Matching a target density across crystals of two elements

Which of 11 crystals of two elements has a density of 7.1 g/cm³, within 0.2 g/cm³? We calculate the density one candidate at a time with r2SCAN+rVV10 in the unnamed code. For each candidate we already know the mean atomic mass, as listed below.

| candidate | structure | mean atomic mass (u) |
|---|---|---|
| WSe2 | 2H-MoS2 type | 114 |
| TaN | P-62m | 97 |
| PbSe | rock salt | 143 |
| CuI | P4/nmm | 95 |
| PbS | rock salt | 120 |
| GeSe | GeS type | 76 |
| BN | R3m | 12 |
| CrCl3 | C2/m | 40 |
| ZnO | P6_3/mmc | 41 |
| TaS2 | CdI2 type | 82 |
| BAs | zinc blende | 43 |

We choose candidates using a trend from earlier results for crystals of two elements: where the mean atomic mass is higher, the density is mostly higher. First comes PbS, with a result of 7.6 g/cm³. This is too high, so we move to a crystal with a lower mean atomic mass: WSe2, with 114 u. It gives 9.2 g/cm³. The result for WSe2 moves away from the target, against the rule of thumb, so the mean atomic mass does not decide everything. Since the value is too high, we try TaS2, which has a lower mean atomic mass (82 u). It gives 7.0 g/cm³. That makes this crystal the one we want, and we stop here.